### Finding the biaxial strain in the (001) plane that gives SiC (zinc blende) the wanted maximum zone-centre phonon frequency without LO shift

At which biaxial strain in the (001) plane does the maximum zone-centre phonon frequency without LO shift of SiC (zinc blende) reach 741.0 cm⁻¹, within 2.0 cm⁻¹? We answer this with calculations using PET-OMat-S in UPET. Only the settings 0, +1, +2 and +3 % can be used for the runs, so we have to pick from this list.

We start at 0 % and get 777.1 cm⁻¹. Here is what we know so far: the first run used the end of the range, and its value is too high. The remaining settings all lie on one side of it. Trying +2 % next, we get 753.7 cm⁻¹.

With a straight line through the two latest results, we expect the target near +3.1 %. The nearest setting we have is +3 %, and there we get 741.5 cm⁻¹. We have hit the target of 741.0 cm⁻¹ closely enough, so no more runs are needed. In total the search took three runs.